# Crystals that contain boron: screening by density of states near the Fermi level

This entry searches 11 crystals that contain boron for a density of states near the Fermi level of 1.028 states/eV per atom, allowing a deviation of 0.030 states/eV per atom. Each candidate is calculated separately with PBEsol in SIESTA. Structural relaxation preceded these calculations and was carried out with PBE. The mean atomic mass is already known for each candidate and is listed below:

| candidate | mean atomic mass (u) |
|---|---|
| MoB2 (R-3m) | 39 |
| FeMoB2 (I4_1md) | 43 |
| LaNiBN (P4/nmm) | 56 |
| CrFeB8 (C2/m) | 19 |
| FeCoB2 (Pmn2_1) | 34 |
| B2SbN (R3m) | 39 |
| ScBN2 (C2/m) | 21 |
| FeB (Pnma) | 33 |
| Hf4W2BN (P-3m1) | 138 |
| CoPd3B2 (Fmm2) | 67 |
| Fe3CoB2 (Fmm2) | 41 |

The selection is guided by a trend found earlier for crystals that contain boron: those with a higher mean atomic mass tend to have a higher density of states near the Fermi level. The search begins with Fe3CoB2. Its density of states near the Fermi level is calculated to be 0.734 states/eV per atom. Since the value is too low, LaNiBN is calculated next, its mean atomic mass (56 u) being higher. The result is 0.437 states/eV per atom. The result for LaNiBN moved away from the target, contrary to the rule of thumb. The mean atomic mass is therefore not the only factor, and the search continues. Since the value is too low, Hf4W2BN is calculated next, its mean atomic mass (138 u) being higher. The result is 1.015 states/eV per atom. Its value lies within the tolerance, and this crystal is accordingly the one that was sought. The search required three runs.